The task is to find which of 12 crystals that contain sulfur has a minimum direct gap of 2.1 eV, within 0.1 eV. For this, the minimum direct gap of one candidate after another is calculated with PBEsol, using CP2K 2026.2. Before these calculations, the crystal structures had been relaxed with r2SCAN.

Before the search is started, the mean atomic mass is known for every candidate, as shown below.

```
candidate    structure  mean atomic mass (u)
MgZn4S5            R3m                    45
In4Te5S             Cm                   113
KTcS4           I4_1/a                    44
Y4S3O3            P2/m                    50
AgSbS2            C2/c                    73
ScInB2S6           R-3                    37
MgPb3S4           R-3m                    97
NaPt2S3           R-3m                    85
AlCuSeS     I2_12_12_1                    50
BaSO4             Cmcm                    39
Rb2TiCu2S4    P4_2/mcm                    53
Bi4S3O3           P2/m                    98
```

From earlier results it is known that, for crystals that contain sulfur, the minimum direct gap is mostly smaller when the mean atomic mass is higher. This rule, which is limited to crystals that contain sulfur, is followed here.

To begin with, the minimum direct gap of Y4S3O3 is calculated. It is 0.8 eV. The result lies below the target. For this reason BaSO4 is taken next, as its mean atomic mass is lower (39 u). A value of 5.7 eV is obtained. By a linear estimate through the last two points, a mean atomic mass of about 47 u would be needed. Of the candidates not yet calculated, MgZn4S5 comes nearest, at 45 u, and its result is 2.0 eV. The crystal that was sought has thus been found.